Picking a candidate from crystals that contain cadmium by longitudinal speed of sound

This memo tracks a search through 16 crystals that contain cadmium for a longitudinal speed of sound of 5.5 km/s, within 0.1 km/s. Each candidate is run separately with PBEsol in the unnamed plane-wave code.

We already have the volume per atom of every candidate from earlier calculations. The table sums it up.

<table>
<tr><th>candidate</th><th>volume per atom (Å³)</th></tr>
<tr><td>Cd3Hg2Te5 (R3m)</td><td>34.30</td></tr>
<tr><td>Zn2CdC3N6 (C2/m)</td><td>11.27</td></tr>
<tr><td>CdSnAsP (I2_12_12_1)</td><td>26.44</td></tr>
<tr><td>Zn5CdO6 (P3m1)</td><td>12.41</td></tr>
<tr><td>Mg2ZnCdSe4 (I-42m)</td><td>25.59</td></tr>
<tr><td>In2CdSiO6 (R-3)</td><td>11.36</td></tr>
<tr><td>Cd6Se5S (P31m)</td><td>27.53</td></tr>
<tr><td>La2CdSiO6 (R-3)</td><td>12.18</td></tr>
<tr><td>ZnCdHgSe3 (Imm2)</td><td>26.30</td></tr>
<tr><td>CdTe (R3m)</td><td>34.17</td></tr>
<tr><td>Cd6SeS5 (Cm)</td><td>25.24</td></tr>
<tr><td>AlGaCdSe4 (I-4)</td><td>25.21</td></tr>
<tr><td>Cd3SeS2 (P-3m1)</td><td>20.51</td></tr>
<tr><td>MgCd5SeS5 (P31m)</td><td>24.88</td></tr>
<tr><td>MgZn2Cd3O6 (P31m)</td><td>13.85</td></tr>
<tr><td>MgZnCd2Te4 (Amm2)</td><td>32.31</td></tr>
</table>

Earlier work on crystals that contain cadmium gives a useful rule of thumb: larger volume per atom, mostly lower longitudinal speed of sound. That is what steers the next pick.

1. Our first run is on Cd6Se5S, which gives 3.6 km/s.
2. Below target, so on to La2CdSiO6, where the volume per atom is smaller (12.18 Å³). It gives 5.6 km/s.

This crystal fits the requirement, which wraps up the search after two runs.